This entry searches 12 films with (100) faces for one whose net spin moment per atom is 1.87 μB to within 0.07 μB. Candidates are calculated one after another with r2SCAN, using the unnamed code. Before these calculations, each structure was relaxed with PBEsol.

Values of the density of states near the Fermi level from earlier calculations are available for all candidates and are shown below.

| candidate | crystal structure | film | DOS within 0.2 eV of the Fermi level (states/eV per atom) |
|---|---|---|---|
| MnFeB2(100) | – | 7 Å, Fe at the surface | 0.51 |
| FeNi(100) | C2 | 4.0 Å | 0.68 |
| Mn5Fe3Ru2B10(100) | – | 7 Å, Ru at the surface | 0.39 |
| Fe2Ni(100) | C2/m | 18.4 Å | 0.68 |
| Sr2HfRuO6(100) | I4/m | 11.2 Å | 0.15 |
| V2SO3(100) | – | 9 Å, S at the surface | 0.28 |
| Li4VNiO4F2(100) | – | 9 Å, Ni at the surface | 0.16 |
| Co3Ru3Si3Ge2Sn(100) | – | 14 Å, Sn at the surface | 0.42 |
| Th2CoN3(100) | Immm | 7.0 Å | 0.25 |
| MnCo2WP2(100) | Pmn2_1 | 7.1 Å | 0.69 |
| La2Co2Se2O3(100) | I4/mmm | 4.0 Å | 0.40 |
| Fe4Ni(100) | – | 12 Å, Fe at the surface | 0.60 |

Earlier results for films with (100) faces point to a tendency for the net spin moment per atom to be larger when the density of states near the Fermi level is higher, and the search makes use of this.

1. The search opens with MnFeB2(100), for which the result is 1.00 μB.
2. Since the result lies below the target, the next candidate should have a higher density of states near the Fermi level. The crystal FeNi(100), with 0.68 states/eV per atom, gives 1.87 μB.

The value is close enough to the target of 1.87 μB, so the search ends with this crystal.